For TiMoCN (P3m1), we look for the biaxial strain in the (10-10) plane that brings the density to 7.02 g/cm³, allowing a tolerance of 0.02 g/cm³. Each run is a PBEsol calculation in VASP. Keep in mind that runs are possible at -3.6, -2.4, -1.2 and 0 % and at no other settings.

Our starting point is -3.6 %. There the result is 7.40 g/cm³. We know that stretching a crystal usually lowers its density. With the current value too high, this points to -1.2 % as the next setting, and the run there gives 7.16 g/cm³. By a linear estimate through the last two runs, the target lies near +0.2 %. The run at 0 %, the nearest available setting, gives 7.03 g/cm³. Since this falls within the tolerance, the search ends after three runs.